We are looking for a crystal among 11 crystals that contain cadmium with a basal-plane lattice thermal conductivity at 300 K of 7.53 W/(m K), give or take 0.40 W/(m K). Each candidate is calculated in turn with PET-OMat-S in UPET. For each candidate the mean atomic mass is already available:

| candidate | mean atomic mass (u) |
|---|---|
| ZnCd3Te2Se2 (P3m1) | 102 |
| BeCd5Te4Se2 (P3m1) | 103 |
| Zn2CdS3 (I-4m2) | 57 |
| Cd2SeS (P3m1) | 84 |
| ZnCd3Se4 (P3m1) | 90 |
| ZnCd5S6 (P3m1) | 68 |
| Cd2GeSnAs4 (I-4) | 89 |
| CdSe (wurtzite) | 96 |
| Mg2ZnCdO4 (R-3m) | 36 |
| Mg2ZnCdS4 (P3m1) | 44 |
| CdP2O6 (P-31m) | 30 |

To choose among the candidates, we lean on earlier results for crystals that contain cadmium. In those, a higher mean atomic mass mostly came with a lower basal-plane lattice thermal conductivity at 300 K. The first candidate, BeCd5Te4Se2, gives 2.45 W/(m K). That is too low, so we pick a crystal with a lower mean atomic mass next: ZnCd5S6, whose mean atomic mass is 68 u. It gives 7.47 W/(m K). This is close enough to the target of 7.53 W/(m K), so the search ends with this crystal after two runs.